This memo reports a search for the biaxial strain in the (001) plane at which ZrTiPb2O6 (Pmm2) has a strain normal to the plane of 0.75 %, to within 0.20 %. All runs use r2SCAN in VASP. Only the following settings can be checked: -1, -0.5, +0.5 and +1 %.

First, at +0.5 %: −0.85 %. The value so far is too low. Since a crystal that is stretched in a plane usually gets thinner across it, the next run moves to −0.5 %, which gives 0.85 %. This lies within tolerance of the target of 0.75 %, and the search ends after two runs. For reference, interpolation gives about −0.441 % as the setting for exactly 0.75 %.